Here we look for a crystal with a Debye temperature of 590.30 K, within 10.00 K, among 11 crystals of three elements. One candidate at a time is calculated with MACE-MPA-0 using MACE 0.3.16.

As a starting point, the known mean atomic mass of every candidate is listed in the table below.

```
candidate  structure  mean atomic mass (u)
TaCo6Mo       P4/mmm                 78.81
Ni3Au2Sb2         Cm                116.22
W2Si3Ge         P4mm                 87.43
ZrTaC           P3m1                 94.73
GaNi7P2       I4/mmm                 54.25
Ti3AuC         Pm-3m                 70.52
La3ScO6           R3                 55.77
Sc5FeSb3    P6_3/mcm                 71.77
Si7Ge8Sn          Cm                 56.02
Co3AgW2         R-3m                108.72
Al2FeCo      Heusler                 42.19
```

Earlier results for crystals of three elements show that those with a higher mean atomic mass mostly have a lower Debye temperature. We can use this to guide the choice.

1. Starting with Si7Ge8Sn, the calculation yields 352.94 K.
2. Because the result is too low, we choose Al2FeCo, whose mean atomic mass of 42.19 u is lower. Its result is 651.52 K.
3. A straight line through the last two results puts the target at a mean atomic mass of about 45.03 u. Among the crystals left, GaNi7P2 comes nearest (54.25 u), and it gives 451.35 K.

So far the search has not found a match. From the results and the rule that guided the search, the crystal we want should have a mean atomic mass between 42.19 u and 54.25 u, yet none of the remaining candidates falls in that range. The closest result came from Al2FeCo, with 651.52 K.